Finding the biaxial strain in the (0001) plane that gives LuPtSn (P-62m) a chosen density

Task: find the biaxial strain in the (0001) plane at which LuPtSn (P-62m) has a density of 12.775 g/cm³, give or take 0.010 g/cm³. Each run uses r2SCAN in VASP. Bear in mind that the runs are limited to 0, +1, +2 and +3 %.

To begin, we take 0 %. This yields 12.968 g/cm³. So far the value is too high. Since stretching a crystal usually lowers its density, the search moves to +1 %. The result is 12.872 g/cm³. Fit a straight line to the last two points. It meets the target at about +2.0 %. So the next run is at +2 %, the nearest setting, and gives 12.866 g/cm³. That step went the right way but not far enough. We go further, to +3 %. This gives 12.770 g/cm³. This meets the target of 12.775 g/cm³. We stop here. For a more precise answer, interpolate between the runs. Exactly 12.775 g/cm³ corresponds to about +2.95 %.

For reference, the runs are set out below in the order in which they were done.

\begin{tabular}{lr}
\hline
strain (\%) & density (g/cm³) \\
\hline
0 & 12.968 \\
1 & 12.872 \\
2 & 12.866 \\
3 & 12.770 \\
\hline
\end{tabular}